Search over strain along [010] under uniaxial stress for a chosen minimum direct gap of Ge3SnSe3S (Pm)

At which strain along [010] under uniaxial stress does the minimum direct gap of Ge3SnSe3S (Pm) come to 0.710 eV, within 0.002 eV? The search answers this with LDA calculations in FLEUR MaX-R8.1. A prior relaxation with rev-vdW-DF2 provided the structures for these calculations. Calculations are available only at 0, +1.2, +2.4 and +3.6 %.

Run 1 is at 0 % and gives 0.820 eV.

A value that is too high came from the first run. That run used a setting at the end of the range. The remaining candidates all lie on one side. +1.2 % comes next. The result is 0.800 eV.

Further in the same direction lies +2.4 %. The run there gives 0.711 eV.

The target of 0.710 eV is met at +2.4 %, with 0.711 eV. In total, three runs were needed.